**Finding the pressure at which ZrC (NiAs type) reaches a given lattice parameter a**

Using r2SCAN in VASP 6.6.1, we search for the pressure at which the lattice parameter a of ZrC (NiAs type) lies within 0.0030 Å of 3.3043 Å. The setting cannot be varied freely here, because results can be obtained at 0, 5, 10 and 15 GPa and at no other values.

The first run, at 0 GPa, gives 3.3669 Å. At this stage the value is too high. It is known that pressure usually shortens the lattice parameters, and so the setting 10 GPa should bring the value closer to the target. The run gives 3.3239 Å.

If the last two results are joined by a straight line, the target falls at about 14.6 GPa. We calculate at 15 GPa, the available setting nearest to it, and get 3.3051 Å. Since this is close enough to the target of 3.3043 Å, no further runs are needed.

The table below lists all the runs described above, in the order in which they were made.

| pressure (GPa) | a (Å) |
|---|---|
| 0 | 3.3669 |
| 10 | 3.3239 |
| 15 | 3.3051 |